Biaxial strain in the (100) plane as a route to a target band gap in KNbO3 (Amm2)

At which biaxial strain in the (100) plane does the band gap of KNbO3 (Amm2) reach 2.07 eV, within 0.02 eV? Calculations with PBEsol in ABINIT answer this. The search is limited to the settings -1, 0, +1 and +2 %, since runs are possible there and nowhere else.

A first run at 0 % gives 1.93 eV.

Too low so far. To learn the direction, a second run is made at +1 %, giving 2.08 eV.

This result is close enough to the target, so no further run is needed.

By interpolation, the setting for exactly 2.07 eV is about +0.93 %.